Selecting from crystals of space group P3m1 that contain oxygen by mean nearest-neighbour distance

There are 11 crystals of space group P3m1 that contain oxygen to choose from. We want a mean nearest-neighbour distance of 2.172 Å, with a tolerance of 0.010 Å. SevenNet computes one candidate at a time with SevenNet-0. The following table shows the mean atomic mass for each candidate. These values are known in advance.

| candidate | mean atomic mass (u) |
|---|---|
| La3ScO6 | 55.77 |
| La2LuAlO6 | 57.58 |
| CaTiTeO2 | 49.51 |
| ScInO3 | 41.55 |
| La3AlO6 | 53.97 |
| MgNiO2 | 28.75 |
| Zn2CdO3 | 48.53 |
| Mg3Zn5O8 | 32.99 |
| ZrHfSnO6 | 53.82 |
| MgCoO2 | 28.81 |
| YAlO3 | 32.78 |

For crystals of space group P3m1 that contain oxygen, mean atomic masses and mean nearest-neighbour distances mostly rise together in earlier results. So a higher mean atomic mass points to a larger mean nearest-neighbour distance. The choice follows this rule.

1. First candidate: MgCoO2, with a mean nearest-neighbour distance of 1.991 Å.
2. Too low. The next candidate needs a higher mean atomic mass. We take Zn2CdO3, at 48.53 u. The result is 2.028 Å.
3. The value is too low. We choose La2LuAlO6, whose mean atomic mass is higher, at 57.58 u. It returns 2.175 Å.

This crystal fits. The search is complete after three runs.